Which of 11 crystals of space group C2/m has a formation energy of -0.430 eV/atom, within 0.030 eV/atom? We calculate the formation energy with PBE+D3(BJ) in GPAW 26.7.0, one candidate after another. The mean atomic mass of each candidate is already known and appears in the following table.

| candidate | mean atomic mass (u) |
|---|---|
| Bi2TeSe2 | 140.70 |
| CdSbSe3 | 94.22 |
| In4Se3S | 91.03 |
| Nb4FeSe8 | 81.48 |
| VPt2Se6 | 101.66 |
| VPtS4 | 62.38 |
| InS | 73.44 |
| VSnSe4 | 80.92 |
| VSnS4 | 49.65 |
| Ti3Br2Cl4F6 | 37.28 |
| NbWS4 | 67.50 |

Among crystals of space group C2/m, a higher mean atomic mass mostly goes with a higher formation energy, according to earlier results. The search uses this to pick the next candidate.

1. The search starts at Bi2TeSe2, whose formation energy is -0.344 eV/atom.
2. We continue with VPt2Se6, whose mean atomic mass is lower at 101.66 u, because the last result is too high. This yields -0.407 eV/atom.

The value lies within the tolerance, so this is the crystal in question and no further candidates need checking.